### Finding a crystal with the right shear modulus among crystals that contain mercury

Which of these 10 crystals that contain mercury has a shear modulus of 21.33 GPa, give or take 0.40 GPa? We go through them one by one, computing the shear modulus with PET-MAD-S 1.6 in UPET. Each candidate's mean nearest-neighbour distance is already known from earlier calculations, and the table below lists them:

| candidate | mean nearest-neighbour distance (Å) |
|---|---|
| Cd2Hg5Se7 (R3m) | 2.6718 |
| Cd4Hg3Te6Se (Cm) | 2.7916 |
| Zn3Hg3Te4Se2 (P3m1) | 2.6406 |
| Zn3HgTe2Se2 (P3m1) | 2.5562 |
| HgSe (zinc blende) | 2.6854 |
| Hg3SnTe2Se2 (Pmmm) | 2.9646 |
| Cd4HgTe5 (R3m) | 2.8377 |
| Zr2CdHgS6 (R32) | 2.4963 |
| Hg4TeSeS2 (P3m1) | 2.6176 |
| CdHgS2 (P3m1) | 2.5542 |

Earlier results for crystals that contain mercury show that a larger mean nearest-neighbour distance mostly goes with a lower shear modulus, and we use that to pick the next candidate.

Our first pick is Cd4HgTe5. It comes out at 8.79 GPa. The value is too low. The next choice is therefore Zn3HgTe2Se2, which has a smaller mean nearest-neighbour distance of 2.5562 Å, and its result is 21.37 GPa. So the search stops here, since this crystal is the one we were after, found after two runs.